Suppose we need the volume per atom of CoRuSi2 (P4mm) to be 12.01 Å³, within 0.03 Å³. Calculations with PBE in VASP tell us which pressure achieves this. Calculations are available only at the following settings: 0, 3, 6, 9 and 12 GPa.

A first calculation at 0 GPa yields 12.37 Å³.

With the result too high, we can rely on a simple physical fact: pressure lowers the volume per atom. The setting that this suggests next is 6 GPa, and it gives 12.03 Å³.

This is within the tolerance, so the search ends here after two runs.